# Setting the mean nearest-neighbour distance of ZrVN2 (P-3m1) by adjusting the biaxial strain in the (0001) plane

At what biaxial strain in the (0001) plane does ZrVN2 (P-3m1) reach a mean nearest-neighbour distance of 2.109 Å, to within 0.002 Å? Calculations with PBEsol in the unnamed code answer this. Any answer must be taken from the settings that can actually be run, which are -4.5, -3, -1.5 and 0 %.

The first run, at 0 %, gives 2.136 Å. The value so far is too high. Since stretching a crystal usually moves its atoms apart, the next run moves to -3 %, which gives 2.108 Å.

This meets the target of 2.109 Å within the tolerance, so no further runs are needed. By interpolation between the runs, exactly 2.109 Å would fall at about -2.89 %.